Here the task is to tune the pressure until the density of BaSrNb2O6 (P4/mmm) is 6.397 g/cm³, within 0.030 g/cm³. The runs are done with r2SCAN in VASP. The settings you can choose from are 0, 5, 10 and 20 GPa, and nothing in between can be run.

We start at 10 GPa and get 6.556 g/cm³. So far the value is too high. Since pressure raises the density, the next run uses 0 GPa, which gives 6.247 g/cm³.

Drawing a straight line through the last two results, we expect the target at about 4.9 GPa. We run at the closest available setting, 5 GPa, and get 6.408 g/cm³. The result is within the tolerance, and the search is finished after three runs.